The task is to find which of 14 crystals that contain manganese has a longitudinal speed of sound of 4.4 km/s, within 0.1 km/s. The longitudinal speed of sound is calculated for one candidate at a time with PET-OMat-S in UPET 0.3.1.

The table below lists the mean nearest-neighbour distance of the candidates, taken from previous calculations.

```
candidate   structure  mean nearest-neighbour distance (Å)
LuMnRh2       Heusler                                2.766
Mn3Pd           P-6m2                                2.491
TaMnAlCo        F-43m                                2.571
Li6MnCoN4        I222                                1.994
MnFe2Co          P4mm                                2.451
MnCoNi           I4mm                                2.429
Mn2FeNi        P4/mmm                                2.477
SrMnNO2        P4/mmm                                2.109
MnAlNiPd         P4mm                                2.540
Mn2Ir7          P-31m                                2.657
MnCd3Te4        P-43m                                2.787
MnFeB8           C2/m                                1.774
MnFeB            Ima2                                2.126
Sr3HfMn2O9     P4/mmm                                2.114
```

The choice is guided by a trend seen in earlier results for crystals that contain manganese: where the mean nearest-neighbour distance is larger, the longitudinal speed of sound is mostly lower.

For Li6MnCoN4, the first candidate, the calculation gave 7.3 km/s.

The result exceeds the target. The next candidate is therefore MnFe2Co, whose mean nearest-neighbour distance is larger at 2.451 Å. Its result was 5.5 km/s.

Drawing a straight line through the previous two results pointed to a mean nearest-neighbour distance of about 2.730 Å. Among those left, LuMnRh2 (2.766 Å) was closest. Its result was 4.4 km/s.

The result matches the target of 4.4 km/s, so this is the crystal that was looked for. The search took three runs.